### A target formation energy among crystals that contain lanthanum

The aim is to find, among 10 crystals that contain lanthanum, one with a formation energy of -3.064 eV/atom, within 0.100 eV/atom. Candidates are calculated one after another with PBE in GPAW. The table below gives the mean atomic mass of each candidate, known in advance.

| candidate | mean atomic mass (u) |
|---|---|
| KLaBr4 (R-3m) | 83 |
| NaLaZr2O6 (Cm) | 44 |
| LaScTaNbO8 (I-4) | 49 |
| LaMg2TaO6 (C2/m) | 46 |
| La2CoNiSe6 (R-3) | 87 |
| LaTaSn2O6 (C2/m) | 65 |
| LaFePtSn2 (I-4m2) | 125 |
| LaYCo6Sn4 (P6/mmm) | 88 |
| LaY2ScO6 (P3m1) | 46 |
| LaTl3 (Cu3Au type) | 188 |

Previous results for crystals that contain lanthanum suggest a link: a higher mean atomic mass mostly comes with a higher formation energy. The choice of candidates follows this.

The search starts with La2CoNiSe6, which gives -1.025 eV/atom. The value lies above the target, so the next candidate needs a lower mean atomic mass. NaLaZr2O6, with 44 u, gives -3.167 eV/atom. The value lies below the target, so the next candidate needs a higher mean atomic mass. LaScTaNbO8, with 49 u, gives -3.079 eV/atom. That matches the target of -3.064 eV/atom, so this is the crystal sought. The search stops here.